Goal: find the pressure at which the density of TaNbN2 (Pmm2) reaches 11.859 g/cm³, within 0.010 g/cm³. Calculated with PBEsol in VASP 6.6.1. The available settings are 0, 1.5, 3 and 6 GPa. Nothing in between can be run.

Initial setting 0 GPa. Got 11.764 g/cm³. Value too low at this point. Pressure raises the density, so we try 3 GPa next. The run gives 11.864 g/cm³. That is within the tolerance. We stop here.